Target static permittivity of BaTe (rock salt): search over the strain along [001] under uniaxial stress

This search seeks the strain along [001] under uniaxial stress for which the static permittivity of BaTe (rock salt) equals 14.04 within 0.06. All runs are PBEsol calculations in Quantum ESPRESSO. Only the settings 0, +1.2, +2.4 and +3.6 % are available for calculation.

Run 1 is at +1.2 % and gives 13.02. This is below the target. Since one run gives no direction, a second is made at 0 %. The result is 12.79. The direction was wrong. The run at +3.6 % on the other side gives 14.06. This is within the tolerance. The search is complete. Interpolating between the runs, the exact target of 14.04 lies at about +3.55 %.